Looking through crystals that contain tellurium for a target density of states near the Fermi level

The goal here is to find, among 13 crystals that contain tellurium, a crystal with a density of states near the Fermi level of 0.19 states/eV per atom, within 0.02 states/eV per atom. Each candidate is calculated separately with LAK in VASP 6.6.1.

The mean nearest-neighbour distance of each candidate is known from earlier calculations and is listed below.

\begin{tabular}{lrr}
\hline
candidate & structure & mean nearest-neighbour distance (Å) \\
\hline
InTe & rock salt & 3.1949 \\
AlSnTe2 & P4/mmm & 3.1067 \\
Sc2AsTe & R-3m & 2.8079 \\
Ir3Te5Se & Cm & 2.6384 \\
NaSc2AgTe2Se2 & P4/mmm & 2.9002 \\
AlAuTe2 & P-3m1 & 2.9182 \\
BiTe & rock salt & 3.3145 \\
CrTeO6 & P4/mmm & 1.8314 \\
AlCuTe2 & R3m & 2.6118 \\
CdTe & rock salt & 3.1128 \\
CrTe & NiAs type & 2.9237 \\
LaTe & rock salt & 3.3001 \\
In2TeO2 & I4/mmm & 2.4488 \\
\hline
\end{tabular}

In earlier results for crystals that contain tellurium, the mean nearest-neighbour distance and the density of states near the Fermi level mostly rise together, so a larger mean nearest-neighbour distance points to a higher density of states near the Fermi level. This guides the choice. The first candidate is AlCuTe2, with a density of states near the Fermi level of 0.06 states/eV per atom. The value lies below the target. We therefore choose a crystal with a larger mean nearest-neighbour distance, namely NaSc2AgTe2Se2 (2.9002 Å), which gives 0.22 states/eV per atom. Drawing a straight line through the previous two points, the target should be near a mean nearest-neighbour distance of 2.8461 Å. The nearest remaining candidate is Sc2AsTe, at 2.8079 Å, which gives 0.48 states/eV per atom. The result for Sc2AsTe moved away from the target, against the rule of thumb. So the mean nearest-neighbour distance is not all that counts. The search goes on. Since the result is above the target, we look for a smaller mean nearest-neighbour distance. Ir3Te5Se, at 2.6384 Å, gives 0.19 states/eV per atom. This result meets the tolerance, so this crystal is the one we wanted.